# A screen of crystals that contain tin by band gap

Which of 9 crystals that contain tin has a band gap of 1.916 eV, within 0.040 eV? The band gap is calculated for one candidate at a time. The calculations use RPBE in GPAW 26.7.0. Before these calculations, the structures were relaxed. The method for that step was PBE. The table lists the mean atomic mass of each candidate. These values are already known.

| candidate | structure | mean atomic mass (u) |
|---|---|---|
| ZnCdSnO4 | Pmma | 51.5 |
| PtSnSe | P2_13 | 130.9 |
| SrSnO3 | cubic perovskite | 50.9 |
| SrAl2SnO6 | R32 | 35.6 |
| LaFe3Sn2 | P6/mmm | 90.6 |
| SiGe2SnO8 | P2 | 35.0 |
| Ca2Sn2Pb3Sb | P-4m2 | 132.6 |
| LiTlSnAs2 | P-4m2 | 96.0 |
| In3Cu4Sn | Pmm2 | 89.7 |

Earlier results cover crystals that contain tin. In them, the band gap is mostly smaller where the mean atomic mass is higher. This helps decide which candidate to try.

1. Start with SrAl2SnO6. The calculation gives 0.736 eV.
2. This lies below the target. A lower mean atomic mass should help. SiGe2SnO8 is taken next, with a mean atomic mass of 35.0 u. The result is 1.891 eV.

That is close enough to 1.916 eV. So this crystal is the answer. It took two runs.